# On the biaxial strain in the (001) plane needed for a given strain normal to the plane in AlAs (zinc blende)

Calculations with LDA in GPAW are used to find at which biaxial strain in the (001) plane the strain normal to the plane of AlAs (zinc blende) comes to 1.62 %, within 0.20 %. Runs could be performed at -1.5, -0.75, +0.75 and +1.5 % and at no other settings.

A first calculation at +0.75 % gives -0.77 %. Here the value was too low, and a crystal that is stretched in a plane usually gets thinner across it. The next setting chosen on that basis was -0.75 %, giving 0.76 %. A straight line through the last two runs reaches the target at about -1.59 %. The nearest available setting is -1.5 %, which gives 1.50 %. That result is within the tolerance, and no further runs were needed.